Target: a band gap of 2.10 eV ± 0.09 eV, among 12 crystals that contain lead. Each band gap is calculated individually with PBEsol in the unnamed code.

For each candidate, the formation energy is already known from previous calculations:

<table>
<tr><th>candidate</th><th>formation energy (eV/atom)</th></tr>
<tr><td>ZrHf2MoPb2 (Immm)</td><td>-0.028</td></tr>
<tr><td>CoPb2 (I4/mcm)</td><td>0.264</td></tr>
<tr><td>Ga2SnPbAs2P2 (Cm)</td><td>-0.036</td></tr>
<tr><td>WPbS4 (I4_1/a)</td><td>-0.389</td></tr>
<tr><td>Cu2PbO2 (I4_1/amd)</td><td>-0.613</td></tr>
<tr><td>ZnSnPbSe4 (I-4)</td><td>-0.348</td></tr>
<tr><td>SrHfTiPbO6 (Pmmm)</td><td>-2.872</td></tr>
<tr><td>Ba2FePbO6 (Fm-3m)</td><td>-1.888</td></tr>
<tr><td>Pb6TeSe5 (P-6m2)</td><td>-0.391</td></tr>
<tr><td>Ba2ZrPbO6 (Fm-3m)</td><td>-2.584</td></tr>
<tr><td>CrHgPb2S4 (P4/mmm)</td><td>-0.280</td></tr>
<tr><td>HfPbO3 (I4/mcm)</td><td>-2.563</td></tr>
</table>

In earlier results for crystals that contain lead, the band gap is mostly smaller where the formation energy is higher. The search relies on this within these crystals.

The search begins with Ga2SnPbAs2P2, whose band gap is 0.00 eV. The value falls short. HfPbO3, with a lower formation energy of -2.563 eV/atom, is tried next and gives 2.09 eV. This is the crystal the search was looking for.